Find the strain along [001] under uniaxial stress for which the magnetocrystalline anisotropy per volume of MnCo (CsCl type) equals 0.499 MJ/m³, within 0.020 MJ/m³. The calculations use PBEsol and run in GPAW 26.7.0. A calculation is possible at 0, +1.5, +3 and +4.5 %, but at no other setting.

We start at 0 %. The result is 0.000 MJ/m³.

The first run used a setting at one end of the range, and its value is too low. Only settings on one side remain. The next run uses +3 %. It gives 0.341 MJ/m³.

A linear estimate from the last two runs gives about +4.4 %. The nearest available setting is +4.5 %. There we get 0.486 MJ/m³.

The target of 0.499 MJ/m³ is reached within the tolerance. The search ends after three runs.